We have been determining, by calculation with r2SCAN in VASP, which pressure gives TiIr (CsCl type) a volume per atom of 14.74 Å³ to within 0.03 Å³. Our runs are restricted to 0, 4, 8 and 12 GPa, which means any answer must come from among these points.

Our starting point was 0 GPa, where the calculation gave 15.00 Å³.

Since pressure lowers the volume per atom, and the value found so far was too high, the search shifted to 4 GPa, where the result was 14.75 Å³. That is close enough to the target of 14.74 Å³, and no further runs were needed.